# Data for ZrCu (CsCl type): maximum zone-centre phonon frequency without LO shift against strain along [111] under uniaxial stress

The strain along [111] under uniaxial stress at which the maximum zone-centre phonon frequency without LO shift of ZrCu (CsCl type) comes to 160.61 cm⁻¹, within 0.70 cm⁻¹, is sought. Calculations were performed with PBEsol in VASP 6.6.1. No settings other than 0, +1.5, +3 and +4.5 % were considered in the calculations.

The first run, at 0 %, gives 159.37 cm⁻¹. A value that was too low was obtained in the first run, which used one of the two extreme settings. The remaining candidates all lay on one side, and +3 % was taken next. The result was 166.34 cm⁻¹.

Since the target falls between the results at 0 % and +3 %, the next run is made at +1.5 %, between the two. It yields 162.85 cm⁻¹. The closest result, 159.37 cm⁻¹, was obtained with 0 %, but it lies outside the tolerance, as does the result for the other neighbouring setting. Of the two settings, 0 % and +1.5 %, neither reaches 160.61 cm⁻¹, which lies between their results. Linear interpolation gives about +0.5 %.